Screening films that contain tin for a given ionisation energy

An ionisation energy of 5.01 eV, within 0.02 eV, is sought among 8 films that contain tin. Candidates are calculated one after another with HSE06 in VASP. The calculations used structures relaxed beforehand with PBE. Earlier calculations give the band gap of each candidate. The table below lists them.

```json
[
  {"candidate": "SnPb2Se2S(11-20)", "crystal structure": "P3m1", "film": "8.6 Å", "band gap (eV)": 1.54},
  {"candidate": "SnS(010)", "crystal structure": "Pnma", "film": "10.1 Å", "band gap (eV)": 1.38},
  {"candidate": "SiGeSn(010)", "crystal structure": "Cm", "film": "8.4 Å, H-capped", "band gap (eV)": 1.77},
  {"candidate": "SnPbSe2(100)", "crystal structure": "P4/nmm", "film": "6.5 Å", "band gap (eV)": 0.87},
  {"candidate": "Si3Ge2Sn(100)", "crystal structure": "Imm2", "film": "8.1 Å, H-capped", "band gap (eV)": 1.57},
  {"candidate": "Si2Sn(11-20)", "crystal structure": "P-3m1", "film": "4.1 Å, H-capped", "band gap (eV)": 2.69},
  {"candidate": "Sn2SeS(11-20)", "crystal structure": "R-3m", "film": "4.2 Å", "band gap (eV)": 1.90},
  {"candidate": "Si3GeSn2(11-20)", "crystal structure": "P3m1", "film": "6.3 Å, H-capped", "band gap (eV)": 2.13}
]
```

Earlier results for films that contain tin suggest a rule. A larger band gap mostly comes with a higher ionisation energy. Candidates were chosen with this in mind. Si3Ge2Sn(100) is calculated first. Its ionisation energy comes out as 4.89 eV. This lies below the target. A larger band gap is needed. SiGeSn(010) has 1.77 eV and gives 5.02 eV. This crystal is the one sought. The search needed two runs in total.